Runs with PBEsol in Quantum ESPRESSO 7.5 determine at which biaxial strain in the (0001) plane the density of YScAlN3 (P3m1) comes to 4.886 g/cm³, within 0.006 g/cm³. Calculations are available only at 0, +0.5, +1 and +1.5 %.

The run at 0 % comes first and gives 4.996 g/cm³.

The value so far is too high. Since stretching a crystal usually lowers its density, the next setting is +0.5 %, which gives 4.958 g/cm³.

Fitting a straight line to the last two runs puts the target near +1.45 %. At +1.5 %, the nearest available setting, the result is 4.883 g/cm³.

The result meets the target of 4.886 g/cm³ within tolerance, so the search stops here, after three runs.